We have 8 crystals that contain zirconium. We want one whose band gap is 3.456 eV, give or take 0.100 eV. Candidates are calculated one by one with PBEsol in SIESTA. The table shows the formation energy for every candidate, taken from earlier calculations.

| candidate | formation energy (eV/atom) |
|---|---|
| NaZr2BiO6 (Pmm2) | -2.758 |
| Sr2ZrHfO6 (Cm) | -3.527 |
| ZrHf7N8 (P-6m2) | -2.130 |
| ZrTiO4 (P-4m2) | -3.300 |
| ZrPt (CsCl type) | -0.933 |
| BaZrHfPbO6 (Pmmm) | -3.084 |
| ZrRu2PbO6 (P4/mmm) | -1.373 |
| ZrHfN2 (Pmmn) | -2.195 |

Earlier work on crystals that contain zirconium helps here. In those crystals, the band gap mostly falls as the formation energy rises. So we pick candidates accordingly.

First up is ZrTiO4, with a result of 2.356 eV.

The value falls short. We choose Sr2ZrHfO6 next, since its formation energy, -3.527 eV/atom, is lower. It gives 3.489 eV.

The search ends here. This crystal is the one.